## Which of the films that contain sulfur reaches the wanted ionisation energy?

The goal is an ionisation energy of 4.808 eV, within 0.060 eV, among 13 films that contain sulfur. We calculate candidates one by one with PBE in Quantum ESPRESSO. We start from the mean nearest-neighbour distance of each candidate, which earlier calculations provide. These values appear in the table below.

<table>
<tr><th>candidate</th><th>crystal structure</th><th>film</th><th>mean nearest-neighbour distance (Å)</th></tr>
<tr><td>Pb3SeS2(100)</td><td>C2/m</td><td>12.9 Å</td><td>2.82</td></tr>
<tr><td>SnPb2S3(010)</td><td>P2_1/m</td><td>4.2 Å</td><td>2.68</td></tr>
<tr><td>Co2SbAsS2(001)</td><td>P2_1</td><td>11.5 Å</td><td>2.28</td></tr>
<tr><td>RbKS(111)</td><td>–</td><td>9 Å, K at the surface</td><td>3.35</td></tr>
<tr><td>Cd5Te4S(11-20)</td><td>R3m</td><td>4.6 Å</td><td>2.70</td></tr>
<tr><td>Pb6SeS5(100)</td><td>C2/m</td><td>12.8 Å</td><td>2.79</td></tr>
<tr><td>Ti3S2O4(001)</td><td>–</td><td>9 Å, S at the surface</td><td>1.93</td></tr>
<tr><td>CrAgS2(11-20)</td><td>R3m</td><td>7.1 Å</td><td>2.34</td></tr>
<tr><td>Li3PSe2S2(110)</td><td>Fmm2</td><td>8.7 Å</td><td>2.25</td></tr>
<tr><td>SiS2(110)</td><td>I-42d</td><td>8.0 Å</td><td>2.08</td></tr>
<tr><td>HfPbS3(010)</td><td>Pnma</td><td>5.7 Å</td><td>2.47</td></tr>
<tr><td>Pb4SeS3(10-10)</td><td>R-3m</td><td>3.7 Å</td><td>2.68</td></tr>
<tr><td>Pb5SeS4(100)</td><td>C2/m</td><td>18.5 Å</td><td>2.85</td></tr>
</table>

We choose candidates using a trend from earlier results for films that contain sulfur: where the mean nearest-neighbour distance is larger, the ionisation energy is mostly lower. First comes HfPbS3(010), with a result of 5.749 eV. We need a lower result, so we take Pb3SeS2(100), with a larger mean nearest-neighbour distance of 2.82 Å. The calculation gives 4.603 eV. A straight line through the last two results puts the target at a mean nearest-neighbour distance of about 2.76 Å. Of the crystals left, Pb6SeS5(100) comes nearest, with 2.79 Å. It gives 4.534 eV. The result for Pb6SeS5(100) runs against the rule of thumb, so other factors besides the mean nearest-neighbour distance play a part. Since the value is too low, we try SnPb2S3(010), which has a smaller mean nearest-neighbour distance (2.68 Å). It gives 4.779 eV. That makes this crystal the one we want, and we stop here.